## Crystals of four elements with a prescribed Debye temperature

Which of the 16 crystals of four elements has a Debye temperature of 625.64 K, within 20.00 K, is found by calculating candidates in turn with PBEsol in ABINIT. The following table lists the volume per atom of each candidate, known from earlier calculations.

| candidate | volume per atom (Å³) |
|---|---|
| Al2GaSbP2 (Cm) | 22.88 |
| RbKIBr (P4/mmm) | 41.99 |
| Zn2HgTeS2 (P3m1) | 24.14 |
| ZrTaCN (P4/mmm) | 11.37 |
| Sc2AlInN4 (C2/m) | 10.82 |
| TiTaCN (P4/mmm) | 10.20 |
| YScInN3 (I4mm) | 12.78 |
| AlGaSbP (Pmm2) | 24.33 |
| AlGaCdS4 (I-4) | 22.15 |
| YScInN3 (P3m1) | 12.66 |
| ScAlIn2N4 (Cmmm) | 11.27 |
| Hf3TiNi4Sn4 (P-43m) | 18.07 |
| ScAlGa2N4 (Cmmm) | 9.58 |
| AlGa2SbP2 (I-4m2) | 22.79 |
| Zn3CdSe2S2 (P3m1) | 22.12 |
| GaBSbP (P3m1) | 18.98 |

Earlier results for crystals of four elements show that those with a larger volume per atom mostly have a lower Debye temperature. This guides the choice of the next candidate.

The search begins with Al2GaSbP2, which gives 384.68 K. To raise the result, YScInN3 (P3m1) is taken next, with a smaller volume per atom of 12.66 Å³. It gives 577.95 K. Linear estimate: volume per atom about 10.14 Å³. Nearest remaining candidate: TiTaCN, 10.20 Å³. Result: 695.04 K. From the last two results, a straight line places the target near a volume per atom of 11.66 Å³. Nearest among those left: ZrTaCN (11.37 Å³). Result: 619.31 K. This is the crystal that was looked for. The search took four runs.